Tuning the in-plane stress of Co3Ni2Rh (Amm2) by biaxial strain in the (001) plane

The question considered here is the biaxial strain in the (001) plane at which Co3Ni2Rh (Amm2) attains an in-plane stress of −10.383 GPa, with a tolerance of 1.000 GPa. Calculations with PBEsol, carried out in VASP 6.6.1, are used to answer it. Calculations are available only at -2.4, -1.2, +1.2 and +2.4 %.

The search begins at +2.4 %, where the result is 9.040 GPa. More stretching needs more tensile stress, as is known. As the value so far is too high, the search continues with +1.2 %, which produces 4.762 GPa. A straight line through the two most recent results suggests the target near −3.0 %. The closest available setting is at −2.4 %, and there the value is −10.950 GPa. The result meets the target of −10.383 GPa within the tolerance, so the search stops after three runs.